At which share of Sn replaced by Ge does the band gap of SnPbP2 (P3m1) reach 0.387 eV, within 0.020 eV? PBE+D3 calculations in GPAW are used to find out. All calculations used structures relaxed beforehand with r2SCAN+D3(BJ). Runs are available only at 0, 33.3, 66.7 and 100 %.

Run 1 at 0 %: 0.640 eV. A run at one limit of the range gave a value that is too high. The search can only move inward from there. Next comes 66.7 %, with a result of 0.386 eV. This meets the target of 0.387 eV within the allowed deviation. No further runs are needed.